Which biaxial strain in the (001) plane gives CsFeS2 (Immm) the volume per atom we want

So for CsFeS2 (Immm), we're looking for the biaxial strain in the (001) plane where the volume per atom comes out at 29.437 Å³, within 0.100 Å³. The runs are PBE, done in Quantum ESPRESSO. The choices are -3, -1.5, 0, +1.5 and +3 %. Those are the only settings we can run.

The first run is at 0 %, and it gives 29.976 Å³. Right now we are too high. Here is the physics: stretching a crystal usually gives it more volume. That points to -3 %. The result is 28.922 Å³. The straight line through the last two results reaches the target near -1.5 %. So next is -1.5 %, the closest we have. That gives 29.448 Å³. Close enough to 29.437 Å³. We can stop.